The question here is which biaxial strain in the (001) plane gives YN (rock salt) a density of 5.941 g/cm³, to within 0.010 g/cm³. Calculations with PET-OMat-S, run in UPET, are used to answer it. Calculations are available only at the following settings: -1.6, -0.8, 0, +0.8 and +1.6 %.

At 0 %, the starting point, the calculation gives 5.796 g/cm³. Because stretching a crystal usually lowers its density, a result that is too low tells us which side to search next. The protocol takes -1.6 % and obtains 5.936 g/cm³. With this the target of 5.941 g/cm³ is met within the tolerance, and the search is complete.